We want the biaxial strain in the (001) plane at which HfNiSi (half-Heusler) has a strain normal to the plane of 2.294 %, with a tolerance of 0.200 %. Each run is a PBEsol calculation in GPAW. The available settings are -3, -1.5, +1.5 and +3 %. Values between them cannot be run.

Starting at +3 %, the calculation gives -1.943 %. The next run uses -1.5 % and gives 1.123 %. This choice follows from two facts: the value so far is too low, and a crystal that is stretched in a plane usually gets thinner across it. A linear estimate from the last two runs puts the target near -3.2 %. We use the closest available setting, -3 %. It gives 2.362 %. This result is within the tolerance, and the search ends after three runs.